**Screening crystals that contain arsenic for a target maximum zone-centre phonon frequency without LO shift**

We seek a crystal with a maximum zone-centre phonon frequency without LO shift of 314.8 cm⁻¹, within 20.0 cm⁻¹, among 15 crystals that contain arsenic. Each candidate is calculated in turn with PET-OMAD-S, using UPET. For each candidate the mean atomic mass is known in advance, as listed below.

| candidate | structure | mean atomic mass (u) |
|---|---|---|
| Al3In3As2P4 | Cm | 58 |
| Al2GaAs3 | Cc | 58 |
| K2TaAsO6 | Fm-3m | 43 |
| Ga5InAs4P2 | Pm | 69 |
| Al3In2As5 | R3m | 69 |
| GaInAsP | Pmm2 | 73 |
| LiAs | NiAs type | 41 |
| Al3BAs2P2 | P3m1 | 38 |
| In6Sb3AsP2 | Pmm2 | 99 |
| InBAsP | P3m1 | 58 |
| CsAsBr4 | Cmmm | 88 |
| V6SiAs | Pm-3 | 51 |
| Al3Ga2As5 | R3m | 60 |
| VAs | NiAs type | 63 |
| MgCd5As4 | P-42m | 89 |

Earlier work on crystals that contain arsenic links the mean atomic mass to the maximum zone-centre phonon frequency without LO shift inversely. Where the mean atomic mass is higher, the maximum zone-centre phonon frequency without LO shift mostly falls. This guides the selection.

For the first candidate, MgCd5As4, the maximum zone-centre phonon frequency without LO shift is 240.6 cm⁻¹. Too low a value calls for a lower mean atomic mass. The candidate CsAsBr4, with 88 u, is calculated next and gives 200.3 cm⁻¹. The result for CsAsBr4 moved away from the target, against the rule of thumb. The mean atomic mass is therefore not all that counts. The search goes on. Since the result is too low, a candidate with a lower mean atomic mass is chosen. GaInAsP has a mean atomic mass of 73 u and gives 315.1 cm⁻¹. It meets the target of 314.8 cm⁻¹ within the tolerance. The search ends after three runs.